This search looks for the biaxial strain in the (001) plane that gives SnSiO4 (Cmmm) a band gap of 3.594 eV. The tolerance is 0.020 eV. Each run uses mBJ in VASP. The structures used here come from an earlier relaxation with PBEsol. Settings are fixed in advance. They are -0.75, 0, +0.75 and +1.5 %, and runs are possible at these only.

The first run is at +0.75 %. It gives 3.478 eV. Too low so far. To find the direction, the next run is at 0 %. The result is 3.602 eV. Result at 0 %: 3.602 eV. It meets the target. The search needed two runs.